Finding the share of As replaced by P that gives CaAs3 (C2/m) a set formation energy

VASP 6.6.1 calculations with PBEsol guide the search. The target is a formation energy of -0.5806 eV/atom for CaAs3 (C2/m), within 0.0030 eV/atom. We vary the share of As replaced by P. We restrict the search to the settings we can compute, which are 0, 16.7, 66.7, 83.3 and 100 %.

Run one uses 66.7 % and yields -0.6056 eV/atom. Too low. To find the direction we need a second point. At 100 % the result is -0.6788 eV/atom.

Wrong direction. We switch to 0 % on the other side and get -0.5744 eV/atom. The target lies between the results at 0 % and 66.7 %. So we try 16.7 %, between the two. It gives -0.5824 eV/atom. This is close enough. We end the search here.

Here are all the runs in order.

| share replaced (%) | formation energy (eV/atom) |
|---|---|
| 66.7 | -0.6056 |
| 100 | -0.6788 |
| 0 | -0.5744 |
| 16.7 | -0.5824 |